The aim is to identify, among 11 crystals of three elements, a crystal whose formation energy is −0.3874 eV/atom within 0.0800 eV/atom. Calculations with r2SCAN in VASP are performed on one candidate at a time. Previous calculations have established the mean nearest-neighbour distance of each candidate, and these values are summarized in the table.

| candidate | structure | mean nearest-neighbour distance (Å) |
|---|---|---|
| Li2MgSn | P6_3/mmc | 2.8332 |
| CaZnO2 | Cmmm | 2.0442 |
| Mo3AsP2 | R32 | 2.4710 |
| KHF2 | R-3m | 1.5160 |
| CaSb2O6 | P-31m | 2.0398 |
| TaNbGe2 | R-3m | 2.6200 |
| HfTiS4 | Pc | 2.4572 |
| Cd6Te5Se | P2/m | 2.8969 |
| TaVC | P-3m1 | 2.1131 |
| ScPdP | half-Heusler | 2.5883 |
| LaOs2Si2 | I4/mmm | 2.5720 |

Prior results for crystals of three elements suggest that the formation energy is mostly higher where the mean nearest-neighbour distance is larger, and the search makes use of this relation.

1. The search begins with KHF2, for which the calculation gives −2.4185 eV/atom.
2. The value lies below the target. The next candidate is therefore Mo3AsP2, with a larger mean nearest-neighbour distance of 2.4710 Å, and its calculation yields −0.5421 eV/atom.
3. The last two results, taken along a straight line, suggest a mean nearest-neighbour distance near 2.5497 Å. Among those not yet calculated, LaOs2Si2 comes closest at 2.5720 Å. Its result is −0.7791 eV/atom.
4. Against the expectation from the rule of thumb, LaOs2Si2 gives a value further from the target. The mean nearest-neighbour distance is therefore not the sole factor, and the search proceeds. As the result is too low, Li2MgSn is chosen next, its mean nearest-neighbour distance of 2.8332 Å being larger. It produces −0.3605 eV/atom.

The result matches the target of −0.3874 eV/atom, so this crystal is the one sought, found after four runs.